Setting the lattice parameter a of Si3Ge3N8 (Cc) by pressure

The lattice parameter a of Si3Ge3N8 (Cc) depends on the pressure. Target: 7.948 Å, tolerance 0.010 Å. Each run is a PBE calculation in VASP 6.6.1. Results can be obtained only for 0, 5, 10 and 20 GPa.

We begin at 0 GPa and get 8.053 Å.

The last result was too high. The next step follows because pressure usually shortens the lattice parameters. It is 10 GPa, which gives 7.924 Å.

Bracket: 0 GPa to 10 GPa. Next setting inside the bracket: 5 GPa. Result: 7.985 Å.

No setting meets the tolerance. The target 7.948 Å lies between the results for 5 GPa and 10 GPa, two neighbouring settings. Neither is close enough. The nearest is 10 GPa, with 7.924 Å. A straight line between the two results reaches the target at about 8.0 GPa.